We ask at which pressure the maximum zone-centre phonon frequency without LO shift of OsAsP (Pmn2_1) reaches 488.4 cm⁻¹, within 1.0 cm⁻¹. PBE calculations in the unnamed code answer this. Calculations are available only at 0, 2, 4, 6 and 8 GPa.

The search begins at 0 GPa, with a result of 462.7 cm⁻¹. The search began at an end of the available settings. That result falls short of the target. The next candidate is 4 GPa, on the only side left. It yields 476.4 cm⁻¹. A straight line through the last two runs reaches the target at about 7.5 GPa. The nearest available setting is 8 GPa. It gives 489.0 cm⁻¹. The result lies within the tolerance. The search ends after three runs.

Below, the runs appear in the order in which they were carried out.

| pressure (GPa) | max. phonon at Γ, no LO shift (cm⁻¹) |
|---|---|
| 0 | 462.7 |
| 4 | 476.4 |
| 8 | 489.0 |